The band gap of TeSe11 (C2) as a function of biaxial strain in the (001) plane

The aim was to find the biaxial strain in the (001) plane at which the band gap of TeSe11 (C2) came to 0.7 eV, within 0.1 eV. The runs used HSE06@PBE in GPAW. The structures used here had first been relaxed with PBE+D3(BJ). Only a fixed set of settings was available for the simulations: -1.2, 0, +1.2 and +2.4 %.

The first run, at +2.4 %, gave 1.1 eV. The first run had used the setting at one end of the range, and its value came out too high. That left only settings on one side, so the next run used 0 %, which gave 0.9 eV. The change was in the right direction but too small, so -1.2 % was tried next and gave 0.7 eV. That settled it. The result lay within the tolerance, and three runs had been enough.

All of these runs are collected in the following table, in the order they were carried out.

| strain (%) | band gap (eV) |
|---|---|
| 2.4 | 1.1 |
| 0 | 0.9 |
| -1.2 | 0.7 |